Finding the share of Zn replaced by Mg that gives Zn3HgTe2S2 (Cm) a wanted volume per atom

At which share of Zn replaced by Mg does the volume per atom of Zn3HgTe2S2 (Cm) reach 27.14 Å³, within 0.20 Å³? To answer this, calculations with MACE-MPA-0+D3(BJ) in MACE 0.3.16 are run at several settings. For this question we are restricted to runs at 0, 16.7, 66.7, 83.3 and 100 %.

We begin at 100 %, where the calculation yields 28.13 Å³.

With the first setting at the end of the range giving a value that is too high, there is only one direction left in which to look. The search therefore continues with 83.3 %, which yields 27.58 Å³.

If the last two results are joined by a straight line, the target falls at about 70 %. The closest setting on offer is 66.7 %, which gives 27.08 Å³.

After three runs, the setting 66.7 % gives 27.08 Å³, which satisfies the target of 27.14 Å³.

All of the calculations mentioned above appear in the table below, listed in the order in which they were run.

| share replaced (%) | volume per atom (Å³) |
|---|---|
| 100 | 28.13 |
| 83.3 | 27.58 |
| 66.7 | 27.08 |